This report follows a search among 11 crystals that contain tin. The target is an elastic constant C44 of 29.0 GPa within 0.7 GPa, and we calculate each candidate with PBE+D3(BJ) in the unnamed code.

The following table collects the formation energy of the candidates from earlier calculations.

| candidate | formation energy (eV/atom) |
|---|---|
| Mg2SiSnO6 (R3) | −2.4516 |
| Sn2TeSeS2 (P3m1) | −0.3427 |
| PtSnS4 (P-3m1) | −0.4954 |
| TiSn3Se4S4 (P3m1) | −0.6251 |
| Sn3SeS5 (P3m1) | −0.5094 |
| TiSnS4 (P-3m1) | −0.9481 |
| GeSnSe2S2 (P3m1) | −0.3168 |
| Ti2SnS6 (P-3m1) | −1.0978 |
| SnSe2 (CdI2 type) | −0.3708 |
| Nb2SnS6 (P-3m1) | −0.9009 |
| SnO (P4/nmm) | −1.3419 |

For crystals that contain tin, earlier results show that the elastic constant C44 mostly falls as the formation energy rises, with a higher formation energy giving a lower elastic constant C44. This steers the search.

For TiSn3Se4S4, the first candidate, we get 11.0 GPa. Too low. We therefore turn to Ti2SnS6, whose formation energy is lower at −1.0978 eV/atom, and obtain 13.3 GPa. The last value lies below the target, so the next candidate needs a lower formation energy. We choose SnO (−1.3419 eV/atom), which gives 29.0 GPa. The result identifies this crystal as the one sought, which completes the search.